Task: determine the pressure for which the lattice parameter c of CdCu2SiTe4 (I-42m) equals 11.2214 Å to within 0.0300 Å, using PBEsol calculations in SIESTA. Only 0, 2, 4 and 8 GPa may be used as settings for the runs.

Starting at 2 GPa, the calculation gives 11.5735 Å. The value so far is too high. Since pressure usually shortens the lattice parameters, the next setting to try is 8 GPa, which gives 11.2202 Å. The result agrees with the target of 11.2214 Å within the tolerance, so no further runs are needed. By interpolation, the setting for exactly 11.2214 Å is about 7.98 GPa.